Finding the biaxial strain in the (110) plane that gives GaP (zinc blende) a set density

The question is which biaxial strain in the (110) plane brings the density of GaP (zinc blende) to 3.940 g/cm³, within 0.005 g/cm³. Each run uses PBE in CP2K. Only the settings -0.5, 0, +0.5 and +1 % are available for runs.

The first run, at 0 %, gives 3.974 g/cm³.

The current value is too high. As stretching a crystal usually lowers its density, the search steps to +0.5 % and obtains 3.943 g/cm³.

That meets the target of 3.940 g/cm³ within tolerance. The search stops here, after two runs.